# Finding the pressure at which KScAg4O4 (I-4m2) has the desired volume per atom

The aim is to find the pressure at which the volume per atom of KScAg4O4 (I-4m2) comes to 14.4 Å³, within 0.1 Å³. Calculations with SevenNet-l3i5 in SevenNet 0.13.0 are used for this. Only the settings 0, 5, 10 and 20 GPa are available for runs.

The search begins at 0 GPa, with a result of 16.3 Å³. The value obtained is too high. Physically, pressure lowers the volume per atom. The search accordingly proceeds to 5 GPa, with a result of 15.1 Å³. A straight line through the last two runs reaches the target at about 7.9 GPa. The nearest setting available is 10 GPa, which gives 14.4 Å³. The target is 14.4 Å³, and this result falls within the tolerance. The search ends after three runs.